**A target band gap among crystals that contain indium**

This search goes through 16 crystals that contain indium to find one with a band gap of 0.4 eV, within 0.1 eV. Candidates are calculated one by one with r2SCAN, using VASP 6.6.1. The crystal structures were relaxed beforehand with a different method, PBEsol.

We already know the mean atomic mass of each candidate. These values are listed here.

| candidate | mean atomic mass (u) |
|---|---|
| Hf2In2O7 (C2/m) | 63.5 |
| YGaInN3 (C2/m) | 52.6 |
| In4Ag3Sb (Pm) | 113.1 |
| Y3InAg2 (P-3m1) | 99.5 |
| InBi (wurtzite) | 161.9 |
| Al3InAs2P2 (R3m) | 50.9 |
| Y2ScAl2In3N8 (Pm) | 45.8 |
| In3As2P (P3m1) | 87.5 |
| Ba2In2O5 (I4/mmm) | 64.9 |
| GaIn2N3 (Cm) | 56.9 |
| TaInNi2 (Heusler) | 103.3 |
| Ga3InN4 (P-4m2) | 47.5 |
| GaIn4Sb3As2 (R3m) | 104.4 |
| Al6InAs2P5 (Imm2) | 41.5 |
| Sc3GaInN5 (I4mm) | 38.9 |
| AlIn5PN5 (P3m1) | 58.5 |

The choice is guided by earlier results for crystals that contain indium. In these, the crystals with a higher mean atomic mass mostly have a smaller band gap.

The first candidate is Ga3InN4. Its band gap comes out as 1.3 eV. The value exceeds the target, so a crystal with a higher mean atomic mass comes next. For In3As2P, with 87.5 u, the result is 0.4 eV. No further crystals need to be checked, because this result is within the tolerance. This crystal is the one that was looked for.